I wanted to find the share of Al replaced by Ga at which Al2AsP (Pmn2_1) has a density of 3.1 g/cm³, give or take 0.1 g/cm³, and used PBEsol in VASP to get there. Keep in mind that I can only compute at 0, 25, 50, 75 and 100 %.

First I tried 100 %. That gives 4.8 g/cm³. With the first run placed at one end of the range of settings and its result too high, all remaining candidates lie on a single side. Among them, 50 % comes next, and it gives 3.9 g/cm³.

From a linear estimate on the last two runs, the target should be at about 6 %. I went with 0 %, the nearest option, and it gives 3.1 g/cm³. Since this is within the tolerance, I ended the search here.

For reference, this is the full list of runs, in the order they were done.

| share replaced (%) | density (g/cm³) |
|---|---|
| 100 | 4.8 |
| 50 | 3.9 |
| 0 | 3.1 |